**Which of the crystals of space group I4_1/amd has the wanted Debye temperature**

Among 11 crystals of space group I4_1/amd, we looked for one with a Debye temperature of 920.77 K, allowing 20.00 K, and evaluated the candidates one by one with PBEsol in VASP 6.6.1. Below, each candidate is shown with its known mean atomic mass.

| candidate | mean atomic mass (u) |
|---|---|
| YScN2 | 40.47 |
| Ge | 72.63 |
| CaZnO2 | 34.36 |
| TiO2 | 26.62 |
| HfO2 | 70.16 |
| YVO4 | 33.97 |
| LaSi2 | 65.03 |
| HfGeO4 | 52.52 |
| ZrSiS4 | 41.26 |
| CdFe2O4 | 41.16 |
| LiTiO2 | 21.70 |

The choice is guided by earlier results for crystals of space group I4_1/amd, in which a higher mean atomic mass mostly came with a lower Debye temperature.

1. The first candidate is CdFe2O4, whose Debye temperature comes out as 369.81 K.
2. Too low, so a lower mean atomic mass was needed next. LiTiO2, with a mean atomic mass of 21.70 u, yields 913.32 K.

This is within the tolerance, so the crystal sought has been found after two runs.